Question: what uniaxial strain along z gives PtSe2 (CdI2 type) a volume per atom of 18.99 Å³, within 0.03 Å³? The runs below use PBEsol as implemented in the unnamed plane-wave code. Runs are available at -2, -0.5, 0 and +1.5 % and at no other settings.

I start at −2 % and obtain 18.33 Å³.

So far the result is too low. Because stretching a crystal usually gives it more volume, the next run used 0 %. It gives 18.70 Å³.

Drawing a straight line through the last two results puts the target near +1.57 %. At +1.5 %, the nearest setting, I obtain 18.98 Å³.

The value is close enough to 18.99 Å³, so I end the search after three runs.